The question is which pressure brings the lattice parameter a of Zr3PbO4F6 (Fm-3m) to 10.6753 Å within 0.0100 Å. It is answered by runs with r2SCAN in the unnamed plane-wave code. Results can be obtained at 0, 4, 8, 12 and 16 GPa only.

The search begins at 12 GPa, which gives 10.7293 Å.

So far the value is too high. It is known that pressure usually shortens the lattice parameters. This points to 16 GPa as the next setting. The result is 10.6684 Å. This is within the tolerance of the target. The search ends with two runs in total.